Finding the pressure at which Ca3HfTiO7 (I4mm) reaches a target lattice parameter c

The task is to tune the pressure for Ca3HfTiO7 (I4mm) until its lattice parameter c is 19.3064 Å, give or take 0.0300 Å. Each run is a PBEsol calculation in VASP. The available settings are 0, 4, 8, 12 and 16 GPa. No other values can be run.

The search begins at 12 GPa, where the value is 19.1651 Å.

We try 4 GPa next, because the value is too low and pressure usually shortens the lattice parameters. The run gives 19.4575 Å.

The linear estimate from the last two runs is about 8.1 GPa. We take 8 GPa, the closest available setting. The result is 19.3028 Å.

The result lies within the tolerance, so the search is over.